At what share of S replaced by As does the lattice parameter a of MoTeS (R3m) come to 3.327 Å (within 0.001 Å)? To find out, we ran MACE-MPA-0+D3(BJ) calculations in MACE 0.3.16. The available settings are 0, 8.33, 14.29 and 25 %, and no others can be run.

The first run, at 8.33 %, gives 3.336 Å. The value is too high, but one run does not show the direction. We try 14.29 % next and get 3.343 Å.

The last two runs, joined by a straight line, point to about 0.7 %. So we take 0 %, the closest available setting, which gives 3.328 Å. That lands within the tolerance, so we are done after three runs.